The question is at which biaxial strain in the (001) plane the band gap of GaAs (zinc blende) reaches 1.36 eV, within 0.01 eV. Calculations with G0W0@PBE in VASP answer it. Relaxation of the structures was done separately, with PBEsol. Runs are available only at the following settings: -3, -2, -1 and 0 %.

The first run, at 0 %, gives 1.34 eV.

The opening run used the extreme setting at one end. Its value lay below the target. The remaining candidates all lie on one side of it. Of these, -1 % comes next. It yields 1.40 eV.

No available setting meets the target of 1.36 eV. The two neighbouring settings -1 % and 0 % bracket it. Both results fall outside the tolerance. The nearest is 0 %, which gives 1.34 eV. Linear interpolation puts the target near -0.3 %.